The question is which of 15 films with (110) faces has a minimum direct gap of 4.2 eV, within 0.1 eV. The minimum direct gap is calculated with PBE in Quantum ESPRESSO 7.5, one candidate at a time.

Based on earlier calculations, the candidates have the following mean nearest-neighbour distance:

```
candidate       crystal structure                     film  mean nearest-neighbour distance (Å)
Ca3BN3(110)                P4/mmm                   12.6 Å                               1.8955
Al2InN3(110)               Cmc2_1                   14.7 Å                               1.9231
InSb(110)             zinc blende                    9.4 Å                               2.8560
InAs(110)             zinc blende                   13.1 Å                               2.6623
CdF2(110)                fluorite                    5.8 Å                               2.3248
AlN(110)              zinc blende                    9.3 Å                               1.8574
YSc2In2N5(110)               I4mm                    7.0 Å                               2.2475
MgO(110)                rock salt                   10.5 Å                               2.0663
SnS(110)                     Pnma                    7.6 Å                               2.5982
ZrHfO4(110)                I4_1/a                    7.2 Å                               2.0230
SiGeO4(110)                C222_1                   15.2 Å                               1.6532
ZnSe(110)             zinc blende                    6.1 Å                               2.4313
BP(110)               zinc blende                    9.6 Å                               1.9327
HgTe(110)                       –  14 Å, Te at the surface                               2.8274
TlBi(110)             zinc blende                    5.0 Å                               2.9977
```

Earlier results for films with (110) faces show that those with a larger mean nearest-neighbour distance mostly have a smaller minimum direct gap, which helps guide the choice.

A first run on SnS(110) yields 1.1 eV. To bring the value up, SiGeO4(110) is next, as its mean nearest-neighbour distance is smaller (1.6532 Å). The result is 4.1 eV. It falls within the tolerance, so the crystal has been found.